**Target band gap for BaZrAl2O6 (P4/mmm): search over pressure**

Calculations with HSE06@PBE in GPAW 26.7.0 are used to determine the pressure at which the band gap of BaZrAl2O6 (P4/mmm) equals 3.626 eV, within 0.004 eV. All structures were relaxed with r2SCAN before these calculations. Runs can be performed at 0, 5, 10 and 20 GPa, and at no other setting.

Run 1 is made at 0 GPa and gives 3.579 eV.

The first run used the extreme setting at one end of the available range, and its value was already too low. Only settings on one side of it could therefore raise the value, and the next run used 10 GPa, which gave 3.624 eV. The deviation from the target is within the tolerance. The search therefore ends.